This entry documents a search among 10 crystals that contain tungsten for a density of 11.061 g/cm³ (tolerance 0.400 g/cm³), evaluating candidates individually with PBE in VASP 6.6.1. For every candidate, the mean atomic mass is available in advance, as shown here.

```
candidate	mean atomic mass (u)
W3Mo2Si10 (Fmmm)	68.28
AgW (CsCl type)	145.86
Ta2W2CN3 (P3m1)	97.95
NbW3 (Cu3Au type)	161.11
K2WO4 (spinel)	46.58
Al4Co2WMo (Pmm2)	63.20
WSeO6 (P4/mmm)	44.85
WMo2C3 (P-6m2)	68.63
ZrWS8 (P422)	53.15
AlW (WC type)	105.41
```

In earlier results for crystals that contain tungsten, the density was mostly higher when the mean atomic mass was higher. This tendency is used to select among the candidates. AgW is taken first. Its density comes out as 14.553 g/cm³. As the result exceeds the target, the next candidate should have a lower mean atomic mass. Ta2W2CN3, with 97.95 u, yields 15.363 g/cm³. Ta2W2CN3 moved the result away from the target, showing that the mean atomic mass is not all that matters. To bring the result down, a crystal with a lower mean atomic mass is chosen, namely ZrWS8 at 53.15 u, and it yields 4.564 g/cm³. A linear estimate from the last two results places the target near a mean atomic mass of 80.10 u. The closest remaining candidate is WMo2C3, at 68.63 u, which yields 10.891 g/cm³. As the result falls within the tolerance, this crystal is the one the search was for.